At which biaxial strain in the (0001) plane does the minimum direct gap of Al2GaN3 (P3m1) reach 2.897 eV, within 0.006 eV? This is determined by calculations with PBE in VASP 6.6.1. Runs are possible only at the following settings: -3, -2, -1 and 0 %.

At 0 %, 2.834 eV is obtained.

Since the first run, at the outermost setting, came out too low, the search is confined to the settings on one side of it. The next run, at -1 %, gave 2.893 eV. The result lies within the tolerance of the target, so the search was ended after two runs.